Searching films that contain selenium for a target ionisation energy

Among 11 films that contain selenium, one with an ionisation energy of 4.32 eV is sought. The tolerance is 0.07 eV. Candidates are calculated one after the other with PBEsol in SIESTA.

The band gap of every candidate is known from earlier calculations. It is listed below.

```
candidate          crystal structure    film  band gap (eV)
Ga2Se3(010)                       Cc  17.5 Å          1.296
ZrHfSe4(100)                   I-4m2   7.9 Å          0.348
Pb5Te2Se3(110)                  C2/m   8.3 Å          0.987
GaAgSe2(110)                   I-42d   6.3 Å          1.379
Na2Se3(110)                   Cmc2_1  17.3 Å          0.705
Zn5Se4S(100)                   I-4m2   4.0 Å          2.883
SnPb2Te2Se(10-10)              P-3m1  11.5 Å          0.323
SnPbSeS(11-20)                   R3m   6.3 Å          0.342
GaAgSeS(010)                      Cc  12.3 Å          1.472
Mg3Se2S(010)                  Cmc2_1  10.8 Å          2.801
Zn4Se3S(11-20)                   R3m   9.8 Å          2.255
```

Among films that contain selenium, a larger band gap mostly goes with a higher ionisation energy. Earlier results show this. The choice of candidate follows from it.

The search starts with GaAgSe2(110). The result is 5.67 eV. That is too high. The next candidate has a smaller band gap. It is SnPb2Te2Se(10-10), with a band gap of 0.323 eV. It gives 4.29 eV. It matches the target of 4.32 eV. The search stops after two runs.